# Search among crystals that contain yttrium for a given volume per atom

This search covers 12 crystals that contain yttrium. The target volume per atom is 13.7 Å³, within 0.5 Å³. Candidates are calculated one after the other with PET-MAD-S 1.6 in UPET.

The mean atomic mass is already known for each candidate:

| candidate | structure | mean atomic mass (u) |
|---|---|---|
| YScIn2N4 | Pmmm | 52.4 |
| YCu | CsCl type | 76.2 |
| Y2BiP3 | P-6m2 | 80.0 |
| YInPt2As | P4/nmm | 133.8 |
| YAlN2 | P-4m2 | 36.0 |
| Y6AlGaC2 | Fm-3m | 65.4 |
| YAlGa2N4 | I-4m2 | 38.9 |
| Y2GaBN4 | Pm | 39.3 |
| YAl3N4 | P3m1 | 28.2 |
| YGa2InN4 | Pmmm | 49.9 |
| LaYO3 | Pnma | 55.2 |
| YP2 | P6/mmm | 50.3 |

Earlier data on crystals that contain yttrium: mean atomic mass and volume per atom mostly rise together. So a higher mean atomic mass points to a larger volume per atom. This guides the selection.

The search starts with Y6AlGaC2. Result: 23.0 Å³.

Above the target. Next candidate: YAl3N4, with a lower mean atomic mass of 28.2 u. Result: 12.2 Å³.

A straight line through the last two results puts the target at a mean atomic mass of about 33.4 u. Of the candidates left, YAlN2 comes nearest with 36.0 u, and it gives 14.0 Å³.

This crystal is the one sought. The search ends.